At which biaxial strain in the (0001) plane does the maximum zone-centre phonon frequency without LO shift of InAs (wurtzite) reach 239.5 cm⁻¹, within 0.9 cm⁻¹? This is determined by calculations with GFN1-xTB in tblite 0.8.0. Calculations can be carried out at -4.5, -3, -1.5 and 0 % and at no other settings.

Starting at 0 %, a value of 232.4 cm⁻¹ is found. The first run was made at an end of the available range and gave a value that was too low, so only settings on one side remain. -3 % was run next and gave 244.8 cm⁻¹.

The linear estimate is about -1.7 %. Nearest setting: -1.5 %. Result: 238.9 cm⁻¹. The value is within the tolerance, and the search was stopped here, after three runs.